To find a crystal among 10 crystals that contain lanthanum with an effective electron mass of 0.686 mₑ to within 0.020 mₑ, sequential PBE+D3(BJ) calculations were carried out in VASP. Earlier calculations had provided the band gap for every candidate, as summarised in the following table.

```
candidate	structure	band gap (eV)
La2Se3	R-3m	1.84
LaIO	P4/nmm	3.20
La2SeS2	P-3m1	1.75
La3Sc2GaTe9	P31m	0.59
La4Te3S3	R3m	0.88
LaNbBr2N2	Pmm2	0.74
LaAlTe3	P3m1	0.53
LaVAs2Cl2	Pm	0.38
LaInTe3	P3m1	0.67
LaBiO3	Pmm2	1.26
```

The selection relied on a trend observed earlier for crystals that contain lanthanum: where the band gap was larger, the effective electron mass was mostly larger as well.

For La4Te3S3, calculated first, the effective electron mass came out as 0.743 mₑ. The result exceeded the target, so a candidate with a smaller band gap was calculated next. For LaInTe3, with 0.67 eV, the result was 0.394 mₑ. A linear estimate from the last two results indicated a band gap of about 0.85 eV. The nearest remaining candidate, LaNbBr2N2 (0.74 eV), yielded 0.688 mₑ. This value fell within the tolerance, so the crystal was accepted and the search was concluded.